### Matching a wanted band gap within a set of crystals of three elements

Which of 9 crystals of three elements has a band gap of 5.1 eV, within 0.1 eV? The band gap is calculated for one candidate at a time, with G0W0@PBE in VASP. The crystal structures were relaxed beforehand with another method, PBEsol. The candidates and their known mean atomic masses are listed below.

<table>
<tr><th>candidate</th><th>mean atomic mass (u)</th></tr>
<tr><td>Ca2AsCl (P3m1)</td><td>47.6</td></tr>
<tr><td>BeSiN2 (I-42d)</td><td>16.3</td></tr>
<tr><td>ScInN2 (P2/m)</td><td>46.9</td></tr>
<tr><td>Sc5GaN6 (P-6m2)</td><td>31.5</td></tr>
<tr><td>Tl4SnS4 (P-43m)</td><td>118.3</td></tr>
<tr><td>Al4Sb3P (P-43m)</td><td>63.0</td></tr>
<tr><td>KYS2 (R-3m)</td><td>48.0</td></tr>
<tr><td>ZrGeO4 (P2_1/c)</td><td>38.0</td></tr>
<tr><td>YGaN2 (Pmc2_1)</td><td>46.7</td></tr>
</table>

We choose candidates using a trend in earlier results for crystals of three elements. In these, the band gap is mostly smaller when the mean atomic mass is higher.

The first candidate is Sc5GaN6. Its band gap comes out at 2.1 eV. This is too low, so the next candidate has a lower mean atomic mass: BeSiN2, with 16.3 u. It gives 5.1 eV. This crystal meets the target. The search took two runs.